# Searching among sheets that contain hafnium for a target work function

Among 15 sheets that contain hafnium, a crystal is sought with a work function of 5.953 eV, within a tolerance of 0.050 eV. The work function of each candidate is calculated in turn with PBEsol, using VASP. For each candidate, the mean nearest-neighbour distance has been determined in earlier calculations. These values are collected below.

| candidate | mean nearest-neighbour distance (Å) |
|---|---|
| HfTiMoS6 | 2.427 |
| Hf2Sn2Se7S | 2.624 |
| HfWSe4 | 2.572 |
| HfTaSe4 | 2.602 |
| ZrHfTi2TeSe7 | 2.586 |
| Hf3VS8 | 2.444 |
| ZrHfBi2ICl | 2.754 |
| HfSiTe | 2.742 |
| Hf2PTe2 | 2.696 |
| Hf3SnSe8 | 2.665 |
| HfVO4 | 1.966 |
| HfMoS4 | 2.434 |
| ZrHfVSe6 | 2.670 |
| Hf3TaSe8 | 2.617 |
| HfTiSe4 | 2.572 |

In earlier results for sheets that contain hafnium, the mean nearest-neighbour distance and the work function mostly move in opposite directions, those with a larger mean nearest-neighbour distance having a smaller work function. This serves as a guide to the choice.

The first calculation, for Hf3SnSe8, gives a work function of 5.653 eV.

Being too low, this value points to a crystal with a smaller mean nearest-neighbour distance. HfWSe4, with 2.572 Å, is calculated next and gives 4.845 eV.

Against the expected tendency, HfWSe4 lies further from the target than before. The mean nearest-neighbour distance evidently does not determine the outcome on its own, and the search proceeds. To raise the result, the search moves to a smaller mean nearest-neighbour distance, selecting HfVO4 (1.966 Å). The value obtained is 5.935 eV.

This identifies the crystal sought, and the search concludes after three runs.